Determination of the strain along [110] under uniaxial stress at which Sr2MnCoO6 (Fm-3m) attains a specified mean nearest-neighbour distance

This entry documents a search for the strain along [110] under uniaxial stress at which Sr2MnCoO6 (Fm-3m) attains a mean nearest-neighbour distance of 2.058 Å (tolerance 0.001 Å), using PBE in VASP. The search is restricted to the computed settings, namely -2.4, -1.6, -0.8 and 0 %.

At 0 %, the initial calculation yields 2.080 Å. As stretching a crystal usually moves its atoms apart, and the value obtained so far was too high, the search continued with -0.8 %. The result was 2.073 Å. On a straight line through the last two results, the target lies at approximately -2.51 %. At -2.4 %, the closest available setting, the value is 2.058 Å. This is within the tolerance, and the search ends here.

The table below summarises the runs described above, listed in the sequence in which they were made.

```
strain (%)  mean nearest-neighbour distance (Å)
0                                         2.080
-0.8                                      2.073
-2.4                                      2.058
```